The question for LiCl (rock salt) is at which biaxial strain in the (001) plane its minimum direct gap reaches 7.76 eV, within 0.02 eV. We are answering it with HSE06@PBE calculations in GPAW. All geometries come from an earlier relaxation with PBEsol. Runs are only possible at 0, +1.2, +2.4 and +3.6 %.

At 0 %, the starting point, the result is 7.88 eV.

A value that is too high from the very end of the range narrows things down to one side. Our next run therefore used +1.2 %, and it returned 7.76 eV. We are now within the tolerance of the target, so no further runs are needed. In total the search took two runs.